### Matching a target minimum direct gap within crystals that contain copper

One at a time, candidates from 10 crystals that contain copper are calculated with LAK in VASP, until one shows a minimum direct gap of 0.888 eV within 0.040 eV. The calculations start from structures that had already been relaxed with r2SCAN. The table below gives the mean atomic mass of every candidate, which is known in advance.

| candidate | structure | mean atomic mass (u) |
|---|---|---|
| Cu2ZnSnSe4 | I-4 | 78.4 |
| CuSbTeSe | R3m | 98.0 |
| TiCdCu2Se4 | I-42m | 75.4 |
| GaInCu2O4 | C2/m | 47.0 |
| CuScO2 | R-3m | 35.1 |
| InCuSe2 | I-42d | 84.1 |
| ZnCu2GeTe4 | I-4 | 96.9 |
| CdCu2SnSe4 | I-42m | 84.3 |
| Cu2ZnSnSe4 | I-42m | 78.4 |
| CuInS2 | I-42d | 60.6 |

The choice is guided by a trend seen in earlier results for crystals that contain copper: those with a higher mean atomic mass mostly show a smaller minimum direct gap.

For the first candidate, Cu2ZnSnSe4 (I-42m), the result is 0.203 eV. Too low, so CuInS2 is tried next, with a lower mean atomic mass of 60.6 u. Its result is 0.675 eV. Joining the last two results with a straight line points to a mean atomic mass of roughly 52.6 u. Of those left, GaInCu2O4, at 47.0 u, is nearest. It gives 1.215 eV. The search ended without a match. Judging by the results so far and the rule that guided the search, the wanted crystal should have a mean atomic mass between 47.0 u and 60.6 u, but none of the untried candidates falls in that range. The closest result was that of CuInS2, at 0.675 eV.